### YSb (zinc blende): pressure needed for a chosen density

Goal: find the pressure at which the density of YSb (zinc blende) reaches 6.1 g/cm³, within 0.1 g/cm³. Calculations with PBE in the unnamed code answer this. We can run at -2, -1, 0, 0.9, 2.1, 4.5, 9, 15, 22.5 and 30 GPa, nothing in between.

Run one is at 0 GPa and gives 4.2 g/cm³.
Next run: 2.1 GPa, chosen because the value is too low and pressure raises the density. It gives 4.4 g/cm³.
A linear estimate from the last two runs points to about 19.95 GPa. The closest available setting, 22.5 GPa, gives 5.8 g/cm³.
By a straight line through the last two points, the target lies at about 26.87 GPa. The run at 30 GPa, the closest setting available, gives 6.1 g/cm³.
This is within the tolerance, so the search ends.